Which of the crystals that contain hydrogen has the wanted band gap

We look among 8 crystals that contain hydrogen for one whose band gap is 4.2 eV, to within 0.1 eV. Each candidate is calculated separately with HSE06@PBE in GPAW 26.7.0. All structures were first relaxed with PBEsol. The calculations here then started from them. Each candidate with its mean atomic mass, which we already have:

| candidate | mean atomic mass (u) |
|---|---|
| Mg3H3N (Pm-3m) | 13 |
| LiH2N (I-4) | 6 |
| AlH3 (Fd-3m) | 8 |
| PbH2O2 (Cm) | 48 |
| NaHF2 (I4/mcm) | 15 |
| Li3TlH8N4 (I-4) | 18 |
| MgZnTl2H6 (Fm-3m) | 50 |
| Na2H2SO (Pm) | 16 |

In earlier results for crystals that contain hydrogen, mean atomic mass and band gap mostly move in opposite directions: a higher mean atomic mass, a smaller band gap. That tells us where to look.

Starting with NaHF2, we get a band gap of 9.2 eV. Above target. Next is MgZnTl2H6, with a higher mean atomic mass of 50 u. Result: 1.3 eV. Since that is too low, we pick a crystal with a lower mean atomic mass, namely Li3TlH8N4 at 18 u. It gives 2.7 eV. The result is below the target, so we move to a lower mean atomic mass. Na2H2SO has 16 u and gives 4.1 eV. That settles it. This crystal is the one looked for.